At which strain along [100] under uniaxial stress does the maximum zone-centre phonon frequency without LO shift of LaScO3 (Pnma) come to 639.46 cm⁻¹, within 1.00 cm⁻¹? This is determined here with PBEsol calculations carried out in the unnamed plane-wave code. The calculations are possible at the settings 0, +1.5, +3 and +4.5 % and at no others.

The search begins at 0 %, where the result is 660.17 cm⁻¹.

With the first run at an extreme setting and its value too high, all remaining choices lay on one side. Of these, +3 % was taken next. Its result was 644.81 cm⁻¹.

The last two runs define a straight line that crosses the target at about +4.0 %. Of the available settings, +4.5 % is closest, and it yields 639.71 cm⁻¹.

This result lies close enough to the target, so no further runs are needed.